I used PBEsol+D3(BJ) in VASP to find which of 9 crystals with the rock-salt structure reaches a band gap of 1.944 eV. The tolerance was 0.200 eV, and each run covered one candidate. Earlier calculations give the mean nearest-neighbour distance of each candidate. Here they are:

| candidate | mean nearest-neighbour distance (Å) |
|---|---|
| MgO | 2.0856 |
| LaS | 2.8692 |
| LuS | 2.6274 |
| MgS | 2.5575 |
| MgSe | 2.6874 |
| MgTe | 2.9085 |
| BeO | 1.7998 |
| CdO | 2.3355 |
| InSe | 2.8686 |

Among crystals with the rock-salt structure, a larger mean nearest-neighbour distance mostly goes with a smaller band gap. That is what earlier results show. It guided my choice here. The search began with MgTe. That gives 0.451 eV. Too low, so I picked MgSe, whose mean nearest-neighbour distance is smaller at 2.6874 Å. Its result is 1.829 eV. This is the one. The search among the crystals stops here.